## Finding the right isotropic strain for a chosen shortest interatomic distance in WC (P-6m2)

The goal is a shortest interatomic distance of 2.259 Å for WC (P-6m2), give or take 0.007 Å. The question is what isotropic strain gets there. We use r2SCAN calculations in the unnamed plane-wave code to find out. Runs were possible at a fixed set of settings only. These were -3.88, -3.67, -0.89, -0.59, -0.52, 0, +1.75, +2.58 and +5.47 %.

The search begins at 0 %, with a result of 2.199 Å. The current value is too low. Here the physics helps, since stretching the lattice lengthens the bonds. The next setting is therefore +5.47 %. It gives 2.320 Å. A linear estimate from the last two results points to about +2.712 %. We run the closest setting, +2.58 %, and get 2.256 Å. That meets the target of 2.259 Å, so the search is over.

Below is a list of every run, from first to last.

| strain (%) | shortest distance (Å) |
|---|---|
| 0 | 2.199 |
| 5.47 | 2.320 |
| 2.58 | 2.256 |